Using SIESTA 5.4.2 with PBE, we search for the pressure that brings the minimum direct gap of TiSiO4 (R-3m) to 3.254 eV within 0.006 eV. Runs can be carried out only at 0, 2, 4 and 8 GPa, with no intermediate settings.

The search begins at 0 GPa, with a result of 3.206 eV. The opening run at the edge of the range produced a value that is too low. With one side excluded, the search continues at 4 GPa, which yields 3.266 eV. Since the results at 0 GPa and 4 GPa bracket the target, we run at 2 GPa, between them, and obtain 3.238 eV. The target of 3.254 eV lies between the results for the neighbouring settings 2 GPa and 4 GPa, but neither is within the tolerance. The closest is 4 GPa, with 3.266 eV. Linear interpolation between the two places the target at about 3.1 GPa.

For reference, each run is listed below in order of execution.

| pressure (GPa) | minimum direct gap (eV) |
|---|---|
| 0 | 3.206 |
| 4 | 3.266 |
| 2 | 3.238 |